### Screening crystals that contain aluminium for a given bulk modulus

Calculations with PET-OMAD-S in UPET search 12 crystals that contain aluminium for a bulk modulus of 60.18 GPa, within 3.00 GPa. One candidate is calculated at a time.

For each candidate, the formation energy was calculated earlier. These values appear below.

```
candidate	structure	formation energy (eV/atom)
Al3SbAsP	Cm	-0.335
ScTaAl2As2	F222	-0.461
Al3Cu	P4/mmm	-0.088
Al3In	Cu3Au type	0.132
AlGa3SbAs3	Pmm2	-0.260
AlGa2In3Sb6	C2	-0.087
Al5Cu6	C2/c	-0.121
Al4SbP2N	P-4m2	-0.440
AlIn2Sb3	P3m1	-0.077
ScAlN2	R-3m	-1.672
Al3Ir	P-6m2	-0.267
Al5BiSb4	I-4m2	-0.070
```

Earlier results for crystals that contain aluminium suggest a rule. A higher formation energy mostly comes with a lower bulk modulus. Candidates were chosen with this in mind. First, AlIn2Sb3 is tried. It gives a bulk modulus of 45.85 GPa. This is too low. A crystal with a lower formation energy is next. This is AlGa3SbAs3, with a formation energy of -0.260 eV/atom. It gives 58.25 GPa. This crystal is therefore the one sought.